### Finding the right biaxial strain in the (001) plane for a target density of states near the Fermi level of NbAlRu6 (P4/mmm)

The question here: at what biaxial strain in the (001) plane does the density of states near the Fermi level of NbAlRu6 (P4/mmm) reach 1.314 states/eV per atom, within 0.007 states/eV per atom? We answer it with PBEsol calculations in Quantum ESPRESSO 7.5. In this set of calculations, runs are possible at 0, +1.2, +2.4 and +3.6 % and nowhere in between.

A first run at 0 % comes out at 1.282 states/eV per atom.

We started at the edge of the range and landed too low. From here the search can only go one way, so we try +2.4 %. This gives 1.364 states/eV per atom.

The last two runs, joined by a straight line, point to roughly +0.9 %. We take +1.2 %, the nearest option, which gives 1.312 states/eV per atom.

This is within the tolerance, and no further runs are needed.

The table below lists all the runs described above, in the order they were made.

| strain (%) | DOS within 0.2 eV of the Fermi level (states/eV per atom) |
|---|---|
| 0 | 1.282 |
| 2.4 | 1.364 |
| 1.2 | 1.312 |